The question was which of 12 crystals that contain germanium would reach a band gap of 1.900 eV, to within 0.200 eV. To answer it, the band gap was calculated for one candidate after another with DD-r2SCANH, using the unnamed plane-wave code. For the geometry, structures that had previously been relaxed with r2SCAN were used. The known mean atomic mass of the candidates is listed in the next table.

| candidate | structure | mean atomic mass (u) |
|---|---|---|
| Mg2TiGeO6 | C2/m | 26.5 |
| MgGeO3 | R-3 | 29.0 |
| Ge3N4 | I-43d | 39.1 |
| ZnCu2GeS4 | I-4 | 49.2 |
| GeSe2 | I-42d | 76.9 |
| Mg2SiGeO6 | C2/m | 24.5 |
| Mg2GeSnO6 | C2/m | 33.6 |
| Mg2GeSnO6 | R3 | 33.6 |
| Ba2SiGeO6 | Fm-3m | 47.1 |
| Sr2SiGeO6 | Fm-3m | 37.2 |
| Ge3Se4O2 | P1 | 62.9 |
| La2MgGeO6 | R-3 | 47.1 |

Earlier results for crystals that contain germanium showed that those with a higher mean atomic mass mostly had a smaller band gap, and this was used to guide the choice of candidates.

1. I started with Ge3N4, which gave 3.943 eV.
2. Because the result was too high, the search turned to a higher mean atomic mass. ZnCu2GeS4, with a mean atomic mass of 49.2 u, gave 1.868 eV.

This identified the crystal that had been sought, so no more candidates were checked.